## Finding a wanted band gap among films that contain indium

This section searches 16 films that contain indium for a crystal with a band gap of 1.385 eV, allowing a deviation of 0.070 eV. Calculations with PBE in VASP 6.6.1 are carried out for one candidate after another.

The following table summarizes the mean nearest-neighbour distance of the candidates, as obtained in earlier calculations.

```
candidate	crystal structure	film	mean nearest-neighbour distance (Å)
Sc4GaIn(11-20)	P-6m2	9.9 Å	2.92
GaInAsN(11-20)	P3m1	5.6 Å	2.17
AlIn2AsP2(100)	Imm2	4.2 Å	2.41
GaInPt(110)	half-Heusler	8.8 Å	2.62
InAg3(11-20)	P-6m2	7.7 Å	2.86
AlIn4SbP4(010)	Cm	8.4 Å	2.51
In3BiSb2(100)	–	7 Å, Sb at the surface	3.13
InSb(10-10)	wurtzite	12.2 Å	2.84
InAs(001)	rock salt	14.4 Å	2.83
Ga2InAsP2(100)	Imm2	4.0 Å	2.38
Al2InSb2As(010)	Cm	4.4 Å	2.55
InAgO2(10-10)	R-3m	4.8 Å	2.07
In3AsPN(010)	Cm	8.1 Å	2.30
In2Au(001)	–	14 Å, Au at the surface	3.04
InCuSe2(100)	Pmn2_1	8.3 Å	2.46
AlInO3(11-20)	R3c	5.2 Å	1.93
```

The choice is guided by earlier results for films that contain indium, in which a larger mean nearest-neighbour distance was mostly accompanied by a smaller band gap. The first calculation is made for InSb(10-10) and yields 0.478 eV. The value falls short of the target. The next choice is AlIn2AsP2(100), which has a smaller mean nearest-neighbour distance of 2.41 Å, and the calculation gives 1.910 eV. A straight line through the last two results places the target at a mean nearest-neighbour distance of about 2.57 Å. Of the remaining candidates, Al2InSb2As(010) comes nearest, with 2.55 Å, and it gives 1.407 eV. That result is within the tolerance, so this is the crystal that was sought.